At what biaxial strain in the (100) plane does TiCu (P4/nmm) have a strain normal to the plane of -1.4 %, within 0.3 %? optB88-vdW runs in VASP 6.6.1 are used to find out. The available settings are -2.4, -1.2, +1.2 and +2.4 %, and nothing in between can be run.

A first calculation at -1.2 % returns 1.5 %.

The value so far is too high. Since a crystal that is stretched in a plane usually gets thinner across it, the next setting is +2.4 %. It gives -2.7 %.

From the last two runs, a linear estimate gives roughly +1.3 %. +1.2 % is the nearest setting on offer, and it yields -1.4 %.

This lies within the tolerance. Done in three runs.